Picking a crystal by its minimum direct gap from among crystals that contain fluorine

Which of 11 crystals that contain fluorine has a minimum direct gap of 6.98 eV, within 0.30 eV? I calculated the minimum direct gap with PBEsol in FLEUR MaX-R8.1, one candidate at a time. I used crystal structures that had already been relaxed with r2SCAN.

Each candidate's mean atomic mass was available before the search:

| candidate | structure | mean atomic mass (u) |
|---|---|---|
| YOF | P4/nmm | 41.30 |
| LiF | wurtzite | 12.97 |
| TiZnF6 | R-3 | 28.40 |
| Sc2In2P3F3 | C2 | 46.95 |
| Cs2NaAlF6 | Fm-3m | 42.98 |
| HfZnF6 | R-3 | 44.73 |
| CaF2 | Pnnm | 26.02 |
| K3InF6 | Fm-3m | 34.61 |
| Na3InF6 | Fm-3m | 29.78 |
| Sc2In2As3F3 | C2 | 60.13 |
| CuBiF4 | R-3m | 58.09 |

Among crystals that contain fluorine, earlier results suggest that a higher mean atomic mass mostly goes with a smaller minimum direct gap. That gave me a way to choose.

The first candidate is Na3InF6, and its minimum direct gap comes out as 4.87 eV. The result is below the target, so I picked LiF, whose mean atomic mass is lower at 12.97 u. It gives 7.71 eV. The value is too high, so the next candidate has a higher mean atomic mass: CaF2, at 26.02 u, giving 6.78 eV. That value is what I was looking for, so the search ends with this crystal.